We search 8 crystals with the wurtzite structure for a maximum zone-centre phonon frequency without LO shift of 613 cm⁻¹. The tolerance is 20 cm⁻¹. Candidates are calculated one after the other with PBEsol in Quantum ESPRESSO 7.5.

For each candidate, the bulk modulus is known from earlier calculations. The values are as follows.

| candidate | bulk modulus (GPa) |
|---|---|
| BeO | 219.1 |
| SiGe | 80.9 |
| BP | 169.9 |
| BeS | 97.4 |
| BN | 385.4 |
| WN | 321.6 |
| AlAs | 72.3 |
| BAs | 141.3 |

For crystals with the wurtzite structure, bulk modulus and maximum zone-centre phonon frequency without LO shift mostly rise together in earlier results. A higher bulk modulus therefore suggests a higher maximum zone-centre phonon frequency without LO shift.

For AlAs, the first candidate, the maximum zone-centre phonon frequency without LO shift is 357 cm⁻¹.

Below the target, the search moves to a higher bulk modulus and takes BP (169.9 GPa). This gives 808 cm⁻¹.

A straight line through the last two results puts the target at a bulk modulus of about 127.7 GPa. Of the remaining candidates, BAs comes nearest, at 141.3 GPa. It gives 702 cm⁻¹.

By a straight line through the last two points, the target lies near a bulk modulus of 117.3 GPa. We take BeS, with 97.4 GPa, and obtain 611 cm⁻¹.

It meets the target within the tolerance. The search ends after four runs.